At which pressure does GeO2 (rutile) attain a Young's modulus of 279.97 GPa, within a tolerance of 4.00 GPa? Calculations with PET-OMAD-S in UPET are used to answer this. Runs can be carried out at 0, 4, 8 and 12 GPa only.

Starting at 0 GPa, the value obtained is 325.18 GPa. At the extreme setting used first, the computed value is too high. The remaining settings lie on a single side, and 8 GPa is taken next. It gives 280.86 GPa. The deviation from 279.97 GPa is within the tolerance. The search is therefore complete after two runs.